To find the biaxial strain in the (010) plane at which the mean nearest-neighbour distance of LiMnO2 (Pmmn) comes to 1.9804 Å within 0.0010 Å, we ran PET-OMat-S+D3(BJ) calculations in UPET 0.3.1. Only the settings 0, +0.5, +1 and +1.5 % were available for the runs.

A first run was made at +0.5 % and gave 1.9736 Å. Because stretching a crystal usually moves its atoms apart and the last result was too low, the next setting followed directly: +1.5 %. Its run gave 1.9869 Å. From a linear estimate through the last two runs, the target lay at about +1.01 %. We ran the nearest available setting, +1 %, and got 1.9802 Å. With that, the target was met and the search was closed.

Below, the runs described so far are listed in the order they were carried out.

| strain (%) | mean nearest-neighbour distance (Å) |
|---|---|
| 0.5 | 1.9736 |
| 1.5 | 1.9869 |
| 1 | 1.9802 |